## Which biaxial strain in the (0001) plane sets the minimum direct gap of W2Mo2TeSe7 (P3m1) to a given value

Question: at what biaxial strain in the (0001) plane does the minimum direct gap of W2Mo2TeSe7 (P3m1) reach 1.148 eV, within 0.020 eV? I answered this with LDA calculations in SIESTA. Before these calculations, all crystal structures were relaxed with PBE+D3(BJ). The setting can only take the values 0, +1, +2 and +3 %.

I began at 0 % and got 1.276 eV. Too high at the extreme setting means the remaining settings are all on one side. The next run uses +2 % and returns 1.026 eV.

A straight line through the last two runs hits the target at about +1.0 %. The nearest available setting is +1 %, which gives 1.146 eV. The target was 1.148 eV, and this result is within the tolerance, which ends the search.